# Finding the biaxial strain in the (001) plane at which SiO2 (C222_1) reached a chosen minimum direct gap

The task was to find the biaxial strain in the (001) plane that brought the minimum direct gap of SiO2 (C222_1) to 5.42 eV, within 0.01 eV. Each run was a PBE calculation done in VASP. We restricted ourselves to -2, -1, 0, +1 and +2 %, because no calculations could be carried out at any other setting.

We began with a run at -2 %, which gave 5.54 eV. We had started at one end of the range, and the result there was already too high. Because no setting lay further out on that side, the search could only continue in the other direction. The next run used -1 % and returned 5.50 eV.

A straight line through the last two runs reached the target at about +1.0 %. The nearest setting available was +1 %, which gave 5.42 eV. That result fell within the tolerance of the target, and we ended the search after three runs.

For reference, every run from the steps above is collected here in the order it was carried out.

| strain (%) | minimum direct gap (eV) |
|---|---|
| -2 | 5.54 |
| -1 | 5.50 |
| 1 | 5.42 |